# Searching crystals that contain cadmium for a given band gap

Target: a band gap of 1.70 eV, within 0.09 eV. Candidates: 10 crystals that contain cadmium. Method: HSE06 in VASP, one calculation at a time. A relaxation with LDA preceded these calculations. The table gives the mean atomic mass, known for all candidates.

| candidate | structure | mean atomic mass (u) |
|---|---|---|
| Cd2TeS | P3m1 | 96.12 |
| CdPbTe2 | P3m1 | 143.70 |
| ZnCdHgTe3 | Imm2 | 126.86 |
| Mg3Cd5S8 | Pm | 55.72 |
| CdTe | zinc blende | 120.00 |
| ZnCd3Te4 | P-43m | 114.13 |
| InCdS2Cl | P2/m | 65.36 |
| Zn5CdS5O | P3m1 | 51.30 |
| MgCdS2 | P3m1 | 50.21 |
| Sc2CdS4 | Aem2 | 47.22 |

The choice rests on earlier results for crystals that contain cadmium. In these, the band gap mostly falls as the mean atomic mass rises.

1. ZnCdHgTe3 is calculated first. It gives 1.21 eV.
2. The result is below the target. So the next pick is ZnCd3Te4, with a lower mean atomic mass of 114.13 u. It gives 1.84 eV.
3. By a linear estimate the target lies at a mean atomic mass near 116.96 u. Among those left, CdTe is closest (120.00 u). Its result: 1.66 eV.

This meets the target: CdTe, with 1.66 eV. It took three runs.